We sought, among 11 films that contain cadmium, a crystal with an electron affinity of 4.161 eV to within 0.030 eV. Candidates were calculated one after another with PBE+D3(BJ) using GPAW. The structures entering these calculations had been optimized with PBEsol. As a starting point, the table below lists the band gap of each candidate as obtained in earlier calculations.

\begin{tabular}{lrrr}
\hline
candidate & crystal structure & film & band gap (eV) \\
\hline
Zn2CdSe2S(11-20) & P3m1 & 10.1 Å & 1.74 \\
Cd2SeS(11-20) & R3m & 6.3 Å & 1.71 \\
MgZn2CdS4(11-20) & P3m1 & 9.8 Å & 2.35 \\
Cd2Hg3Te4Se(100) & Imm2 & 9.1 Å & 0.93 \\
Na2CdSnS4(001) & I-42m & 9.9 Å & 0.45 \\
CdSnBiSb(11-20) & R3m & 4.7 Å & 0.62 \\
CdTe(11-20) & wurtzite & 9.2 Å & 1.69 \\
Cd2AsBr(11-20) & P3m1 & 8.3 Å & 0.39 \\
ZnCdTeSe(11-20) & P3m1 & 8.5 Å & 1.62 \\
ZnCdSe2(11-20) & R3m & 10.3 Å & 1.51 \\
Cd4TeSe3(10-10) & – & 15 Å, Te at the surface & 0.69 \\
\hline
\end{tabular}

Earlier results establish a tendency within films that contain cadmium: those with a larger band gap mostly have a smaller electron affinity. The candidates were chosen with this in mind.

The calculation for ZnCdSe2(11-20), taken first, gives 4.128 eV. The value lies below the target. The next candidate, Cd2Hg3Te4Se(100), has a smaller band gap of 0.93 eV and gives 4.160 eV. This agrees with the target of 4.161 eV within the tolerance, so this crystal is the one sought, identified after two runs.